For SiO2 (P4_32_12), the strain along [100] under uniaxial stress is sought that yields a transverse strain of 0.118 %, with a tolerance of 0.007 %. Answers are obtained from PBEsol calculations carried out with Quantum ESPRESSO. The set of settings at which runs were possible comprises -1.5, -0.75, +0.75 and +1.5 % and no others.

We begin at -1.5 %, which gives -0.119 %. A result that is too low at the outermost setting leaves only one direction open. The subsequent run therefore used +0.75 %, for which the value was 0.102 %. The direction was right but the step too small. A run at +1.5 %, further along, gives 0.119 %. With this result inside the tolerance, the search is complete after three runs in total. Between the runs, a value of exactly 0.118 % is expected near +1.456 %.